At which pressure does the lattice parameter a of ZrHfTaN3 (P3m1) come to 3.1715 Å, within 0.0030 Å? Calculations with r2SCAN, run in the unnamed code, are used to settle this. The available settings are 0, 5, 10 and 20 GPa, and runs at any other setting are not possible.

The search begins at 0 GPa, where the calculation gives 3.1893 Å. The value obtained so far is too high. Because pressure usually shortens the lattice parameters, the search moves to 5 GPa, which gives 3.1712 Å. The value is close enough to the target, and the workflow ends the search at this point. The runs, when interpolated, put the setting for exactly 3.1715 Å at roughly 4.92 GPa.